Our target is a maximum zone-centre phonon frequency without LO shift of 806.18 cm⁻¹ for ZrTiPb2O6 (I4mm), with a tolerance of 1.00 cm⁻¹. The setting we vary is the biaxial strain in the (001) plane, and each run uses PBEsol in VASP 6.6.1. Only the settings -1.5, -0.75, 0, +0.75 and +1.5 % can be used for runs.

At 0 %, the first calculation gives 800.91 cm⁻¹. Since the result is too low and a single point says nothing about the direction, we add a run at +0.75 %, which gives 795.41 cm⁻¹. A linear estimate based on the last two runs points to about −0.72 %. At −0.75 %, the closest setting available, we obtain 806.27 cm⁻¹. That is close enough to 806.18 cm⁻¹ to fall within the tolerance, and the search stops after three runs.